Finding the share of Al replaced by Sc at which AlGaO3 (Cm) reaches a target lattice parameter b

The goal is a lattice parameter b of 3.07 Å for AlGaO3 (Cm), within 0.01 Å, by adjusting the share of Al replaced by Sc. The runs below were done with PBEsol in the unnamed code. Only the following settings can be run: 0, 25, 50, 75 and 100 %.

Starting at 100 %, the calculation gives 3.16 Å.

The first run used a setting at one end of the range, and its value came out too high. That leaves only the settings on one side, so the next run uses 50 %. It gives 3.08 Å. That falls within the tolerance around the target, which ends the search.